The share of B replaced by Ga is varied until the calculated longitudinal speed of sound of BP (zinc blende) comes within 0.20 km/s of 5.81 km/s. All runs use PET-OMAD-S in UPET. No settings other than 0, 25, 50, 75 and 100 % are accessible to calculation.

The first run, at 25 %, gives 8.69 km/s. With the value too high and the trend unknown, the next run is placed at 75 %, giving 6.42 km/s.

A linear estimate from the last two runs places the target near 88 %. The closest available setting is 100 %, which gives 5.77 km/s. As this is within the tolerance of the target value, no further runs were made. The search required three runs.

A complete list of the runs, in the order in which they were made, is given in the table below.

\begin{tabular}{lr}
\hline
share replaced (\%) & longitudinal speed of sound (km/s) \\
\hline
25 & 8.69 \\
75 & 6.42 \\
100 & 5.77 \\
\hline
\end{tabular}